We seek the biaxial strain in the (001) plane that brings the density of W5Mo2 (I4/mmm) to 16.81 g/cm³. The tolerance is 0.04 g/cm³. Calculations use PBEsol in SIESTA 5.4.2. Calculations are available only at -1.2, 0, +1.2 and +2.4 %.

We start at -1.2 %. This gives 17.04 g/cm³.

The current result is too high. It is known that stretching a crystal usually lowers its density. The search therefore moves to 0 %, which gives 16.80 g/cm³.

The result lies within the tolerance. The search ends after two runs.

Interpolated, the setting for exactly 16.81 g/cm³ is about -0.05 %.